# Screening crystals that contain arsenic for Debye temperature

This section identifies which of 11 crystals that contain arsenic has a Debye temperature of 395.30 K, within 6.00 K. The Debye temperature is calculated for one candidate at a time with PBE in VASP 6.6.1. The table below lists the candidates together with their known mean atomic mass.

| candidate | structure | mean atomic mass (u) |
|---|---|---|
| SrNbAsO6 | P312 | 39.0 |
| ZnGeAs2 | R3m | 72.0 |
| Al3InSbAs2P | Pmm2 | 62.3 |
| NiAs2 | fluorite | 69.5 |
| Al5GaAs5P | Pmm2 | 50.9 |
| AlInAsP | Pmm2 | 61.9 |
| BeGeAs2 | I-42d | 57.9 |
| AlB2AsP2 | P3m1 | 30.9 |
| LaScAs2O8 | I-4m2 | 38.5 |
| In3AsP2 | I-4m2 | 80.2 |
| GaInAs2 | P-4m2 | 83.6 |

Among crystals that contain arsenic, a higher mean atomic mass has in earlier results mostly gone together with a lower Debye temperature, and the selection follows this relation.

For the first candidate, GaInAs2, the calculation gives 269.19 K.

This is too low, so a crystal with a lower mean atomic mass is taken next: Al3InSbAs2P, whose mean atomic mass is 62.3 u. It gives 327.50 K.

Joining the two latest results by a straight line gives a mean atomic mass of roughly 37.5 u for the target. Among those left, LaScAs2O8 (38.5 u) is nearest, and its result is 406.01 K.

The last two results, taken on a straight line, point to a mean atomic mass of about 41.7 u. The closest remaining crystal, SrNbAsO6 with 39.0 u, gives 420.97 K.

The result for SrNbAsO6 moved away from the target, contrary to the rule of thumb, so the mean atomic mass does not determine the outcome alone. The search continues. Since the result is too high, BeGeAs2 is chosen next for its higher mean atomic mass (57.9 u). Its calculation yields 398.72 K.

The result matches the target of 395.30 K within the tolerance, so this is the crystal that was looked for.